### Screening sheets that contain tungsten for a given effective hole mass

Among 13 sheets that contain tungsten, the search looks for an effective hole mass of 0.490 mₑ, allowing 0.020 mₑ. Each candidate is calculated separately with PBE+D3(BJ) in GPAW.

Known values of the band gap, from previous calculations, for all candidates:

```json
[
  {"candidate": "WMo2Se4S2", "form": "single layer", "band gap (eV)": 1.61},
  {"candidate": "WMoO4", "form": "2 layers", "band gap (eV)": 0.96},
  {"candidate": "W2SeS3", "form": "single layer", "band gap (eV)": 1.82},
  {"candidate": "WMoS4", "form": "single layer", "band gap (eV)": 1.78},
  {"candidate": "W2MoSe2S4", "form": "single layer", "band gap (eV)": 1.73},
  {"candidate": "W3MoS8", "form": "2 layers", "band gap (eV)": 1.26},
  {"candidate": "WMoSe3S", "form": "2 layers", "band gap (eV)": 1.09},
  {"candidate": "Cu2WS4", "form": "2 layers", "band gap (eV)": 1.52},
  {"candidate": "W3SeS5", "form": "single layer", "band gap (eV)": 1.89},
  {"candidate": "WS2", "form": "3 layers", "band gap (eV)": 1.13},
  {"candidate": "WMo2Se3S3", "form": "single layer", "band gap (eV)": 1.65},
  {"candidate": "W2MoTeS5", "form": "single layer", "band gap (eV)": 1.73},
  {"candidate": "W2Se3S", "form": "single layer", "band gap (eV)": 1.66}
]
```

Among sheets that contain tungsten, a larger band gap has mostly gone with a smaller effective hole mass in earlier results. The search uses this as a guide.

The first candidate is W2MoTeS5. Its effective hole mass comes out as 0.544 mₑ. The result exceeds the target. Next comes W2SeS3, whose band gap is larger at 1.82 eV. Result: 0.438 mₑ. Fitting a straight line to the last two points places the target near a band gap of 1.78 eV. WMoS4, with 1.78 eV, is nearest among those left and yields 0.501 mₑ. This crystal is the one sought, and the search stops after three runs.